Among 14 crystals that contain barium, a crystal with a band gap of 2.0 eV is sought, within a tolerance of 0.2 eV. Each candidate is calculated in turn, with RPBE in GPAW 26.7.0. The crystal structures were relaxed beforehand with PBEsol. The following table gives the known mean atomic mass of each candidate.

<table>
<tr><th>candidate</th><th>structure</th><th>mean atomic mass (u)</th></tr>
<tr><td>BaNaZrBiO6</td><td>F-43m</td><td>55.7</td></tr>
<tr><td>BaZr2PbO6</td><td>Pmm2</td><td>62.3</td></tr>
<tr><td>BaPtSn</td><td>P-6m2</td><td>150.4</td></tr>
<tr><td>Ba3As2O8</td><td>R-3m</td><td>53.1</td></tr>
<tr><td>Ba2TiSnSe6</td><td>P4/mmm</td><td>91.5</td></tr>
<tr><td>Ba2TaAlO6</td><td>P4/mmm</td><td>57.9</td></tr>
<tr><td>BaCaZr2O6</td><td>Amm2</td><td>45.6</td></tr>
<tr><td>BaPtSb</td><td>P-6m2</td><td>151.4</td></tr>
<tr><td>Ba4ZrO6</td><td>R-3c</td><td>67.0</td></tr>
<tr><td>BaMnAu2</td><td>P4/mmm</td><td>146.6</td></tr>
<tr><td>BaCaZr2O6</td><td>Imm2</td><td>45.6</td></tr>
<tr><td>Ba2SnPbSe6</td><td>P4/mmm</td><td>107.4</td></tr>
<tr><td>BaAlPt</td><td>P-6m2</td><td>119.8</td></tr>
<tr><td>KBa2Nb3O9</td><td>P-3m1</td><td>49.1</td></tr>
</table>

The choice is guided by a trend seen in earlier results for crystals that contain barium: where the mean atomic mass is higher, the band gap is mostly smaller. Starting with BaPtSb, the result was 0.0 eV. Too low. Following the rule of thumb, Ba2TiSnSe6 was chosen next for its lower mean atomic mass of 91.5 u, and it gave 0.0 eV. The result falls short of the target. The next candidate is therefore BaCaZr2O6 (Amm2), whose mean atomic mass is lower at 45.6 u. Its result was 3.5 eV. The straight line through the two latest results met the target at a mean atomic mass of about 65.3 u, and Ba4ZrO6, at 67.0 u, was the nearest candidate left. It gave 3.3 eV. After four runs, no crystal meeting the condition has been found. The results and the search rule together place the mean atomic mass of the wanted crystal between 67.0 u and 91.5 u, a range that no remaining candidate occupies. Nearest to the target of 2.0 eV was Ba4ZrO6, with 3.3 eV.